**Selecting from crystals that contain zinc by formation energy**

To find a crystal among 15 crystals that contain zinc with a formation energy of −0.58 eV/atom, within 0.07 eV/atom, the candidates were calculated one by one with PBE, using VASP 6.6.1. The table below lists the mean nearest-neighbour distance of the candidates, as obtained in earlier calculations.

```
candidate,mean nearest-neighbour distance (Å)
ZnCdP2O7 (C2),1.657
Zn3Al5Au4 (P-42m),2.613
Zn2TeSe (R3m),2.534
ZnCdO2 (P6_3mc),2.050
Na2ZnS2 (Ibam),2.544
La2ZnNiS6 (R-3),2.447
Mg2ZnCdO4 (Imm2),2.116
Mg4ZnO5 (R-3m),2.126
ZnPbTe2 (P3m1),2.827
Zn3AlPt3Pb (Amm2),2.595
Zn2P2O7 (C2/m),1.633
Mg3Zn3Se5S (Cm),2.478
Mg2ZnCdO4 (R3m),2.174
Zn5Ge (R32),2.628
Zn2Cd3TeSe4 (Cm),2.582
```

Previous results for crystals that contain zinc indicated that the mean nearest-neighbour distance and the formation energy mostly rose together, with a larger mean nearest-neighbour distance usually meaning a higher formation energy. This informed the selection.

First, Zn3AlPt3Pb was calculated, with a result of −0.29 eV/atom. This was too high, so a crystal with a smaller mean nearest-neighbour distance was tried next: La2ZnNiS6, with a mean nearest-neighbour distance of 2.447 Å. It gave −1.17 eV/atom. A linear estimate from the last two results put the target near a mean nearest-neighbour distance of 2.546 Å. The closest remaining candidate was Na2ZnS2 (2.544 Å), which gave −0.98 eV/atom. The result was too low. A candidate with a larger mean nearest-neighbour distance was therefore chosen, Zn2Cd3TeSe4 at 2.582 Å, and it gave −0.60 eV/atom. It was thus the crystal the search had aimed at, and no further candidates were examined.